## Biaxial strain in the (11-20) plane required for a given volume per atom in NbCrCN (P3m1)

At what biaxial strain in the (11-20) plane does the volume per atom of NbCrCN (P3m1) come to 10.154 Å³, within 0.020 Å³? Calculations with PBE in VASP answer this. The computed data cover only the settings 0, +1, +2 and +3 %.

At 0 % the result is 9.754 Å³. With the current value too low, the search moves to +2 %, because stretching a crystal usually gives it more volume. This setting gives 10.021 Å³. A linear estimate places the target at about +3.0 %. The run at the nearest setting, +3 %, yields 10.165 Å³. As this lies within the tolerance, no further runs are needed. The search took three runs.

The runs described above are listed below in the order performed.

```json
[
  {"strain (%)": 0, "volume per atom (Å³)": 9.754},
  {"strain (%)": 2, "volume per atom (Å³)": 10.021},
  {"strain (%)": 3, "volume per atom (Å³)": 10.165}
]
```